# Identification of a crystal with a specified effective hole mass among crystals of four elements

An effective hole mass of 0.88 mₑ, within 0.04 mₑ, is the target of this search among 14 crystals of four elements. For each candidate, the effective hole mass is obtained from a separate r2SCAN+D3(BJ) calculation in the unnamed code.

Below, each candidate is listed with its minimum direct gap from earlier calculations.

| candidate | structure | minimum direct gap (eV) |
|---|---|---|
| ZrHf2TiS8 | P2/m | 0.848 |
| GaInTeSe | P-6m2 | 0.727 |
| CaBiAsO6 | P312 | 2.463 |
| Bi2Sb2Te5Se | Pm | 0.403 |
| AgHgAsS3 | Cc | 1.514 |
| Ba2SiGeN4 | I-4 | 3.020 |
| WMo3Se6S2 | Cm | 1.428 |
| YScGaN3 | P3m1 | 2.185 |
| Zn2GeSnAs4 | I-4 | 0.570 |
| Y2Bi2Te3S3 | Pm | 0.911 |
| La2SeCl2F2 | R-3m | 3.054 |
| Al2GaAs2P | Cm | 1.934 |
| Bi3SbTe3Se3 | Cm | 0.412 |
| Cu6Hg3As4S12 | R3 | 0.607 |

Candidates are selected using a trend found in earlier results for crystals of four elements: those with a larger minimum direct gap mostly have a larger effective hole mass. For ZrHf2TiS8, the first candidate, the calculated effective hole mass is 0.74 mₑ. This result is below the target, so a crystal with a larger minimum direct gap is taken next: Y2Bi2Te3S3, whose minimum direct gap is 0.911 eV. It gives 0.54 mₑ. The result for Y2Bi2Te3S3 moved away from the target, contrary to the rule of thumb, which shows that the minimum direct gap is not the only factor. The search is continued. A larger minimum direct gap is sought in the next candidate because the last result lies below the target. This leads to WMo3Se6S2, with 1.428 eV, which gives 0.91 mₑ. The target is thereby met within the tolerance, and this crystal is taken as the one looked for.